### Reaching a target density in SnO (P4/nmm) by adjusting the biaxial strain in the (001) plane

At what biaxial strain in the (001) plane does the density of SnO (P4/nmm) come to 6.84 g/cm³, within 0.02 g/cm³? Calculations with LDA in SIESTA answer this. The available settings are limited to -3, -1.5, 0, +1.5 and +3 %.

The first calculation is done at 0 %. It comes out at 6.71 g/cm³.

Our current value is too low, and stretching a crystal usually lowers its density. The search therefore moves to -3 %, which gives 6.98 g/cm³.

A straight line through the last two runs reaches the target at about -1.4 %. The nearest setting available is -1.5 %, which gives 6.84 g/cm³.

The result is close enough to the target, so we are done after three runs.